The aim is to find the isotropic strain at which TlSe (I4/mcm) has a volume per atom of 32.58 Å³ to within 0.30 Å³. Each run is a PBEsol calculation in the unnamed plane-wave code. Runs are restricted to -1.51, -0.89, 0 and +5.66 %, with no intermediate settings possible.

The first run, at 0 %, gives 27.49 Å³. The value so far is too low. Since a stretched lattice has more volume per atom, the next run uses +5.66 %, which gives 32.43 Å³. The tolerance is met, and the search concludes.